This section determines the biaxial strain in the (001) plane at which the density of Sc2ZnO4 (spinel) equals 4.52 g/cm³ to within 0.01 g/cm³, using r2SCAN+D3(BJ) calculations in the unnamed plane-wave code. Runs can be performed at -2, -1, 0, +1 and +2 % and at no other settings.

The first run, at +2 %, gives 4.34 g/cm³. The current value is too low. It is known that stretching a crystal usually lowers its density. The search therefore moves to 0 %, which yields 4.43 g/cm³. From a linear estimate based on the last two runs, the target lies at about −2.0 %. The next run is therefore made at −2 %, the nearest available setting, and gives 4.52 g/cm³. Since this is within the tolerance, the search terminates here, having required three runs.